The question is at what biaxial strain in the (001) plane the minimum direct gap of Zn10TeSe8S (Cm) equals 0.985 eV, give or take 0.006 eV. Each run is a PBE+D3(BJ) calculation in SIESTA. The choice is limited to -3, -2, -1 and 0 %. Settings in between can't be run.

The first run, at -1 %, gives 1.081 eV. That is too high. One run alone does not tell which way to go, so the next is at 0 %. It gives 1.106 eV. That step made things worse. Going the other way, to -2 %, gives 1.046 eV. The last step helped but fell short, so we go on to -3 %, which gives 0.984 eV. The search ends at -3 %, where 0.984 eV is close enough to 0.985 eV.